# Tuning the volume per atom of ZrTaCoSi2 (I-4m2) by biaxial strain in the (001) plane

For ZrTaCoSi2 (I-4m2), we search for the biaxial strain in the (001) plane that gives a volume per atom of 15.574 Å³ within 0.030 Å³. The runs use PET-OMat-S in UPET. Calculations are available only at -3, -2, -1 and 0 %.

The search begins at −3 %, with a result of 15.194 Å³.

Because stretching a crystal usually gives it more volume, a result that is too low points to −2 %. That setting gives 15.374 Å³.

A straight line through the last two points meets the target near −0.9 %. We take −1 %, the nearest setting, which gives 15.594 Å³.

This is within the tolerance of the target, so the search stops.